This section records a search among 11 crystals of four elements for one with a minimum direct gap of 1.38 eV, with a tolerance of 0.10 eV. Candidates are calculated one after another with PBE+D3(BJ) using VASP 6.6.1. The table below gives the formation energy of each candidate, taken from earlier calculations.

| candidate | structure | formation energy (eV/atom) |
|---|---|---|
| SiGe5AsP5 | Cm | -0.03 |
| Ba2SnPbCl8 | P4mm | -1.89 |
| GeSn2Se4S2 | Cm | -0.33 |
| PtSn2Se2S4 | C2/m | -0.48 |
| AlSb2AsP2 | Cm | 0.06 |
| GePbAsP | R3m | 0.13 |
| Al2Ga5InS8 | P3m1 | -0.75 |
| ZrSb2H2O6 | P-3m1 | -1.38 |
| ZrHfSeS3 | Cm | -1.59 |
| Ga2InSe2S | Cm | -0.57 |
| K4SrSe2F2 | P4/mmm | -1.70 |

Previous work on crystals of four elements shows that a higher formation energy usually goes with a smaller minimum direct gap. Within crystals of four elements, this serves as a guide when choosing which candidate to calculate.

For PtSn2Se2S4, the first candidate, the minimum direct gap comes out at 0.88 eV. The result is below the target, which points to a crystal with a lower formation energy. Al2Ga5InS8, whose formation energy is -0.75 eV/atom, gives 1.45 eV. This crystal matches the target within the tolerance and is the one sought.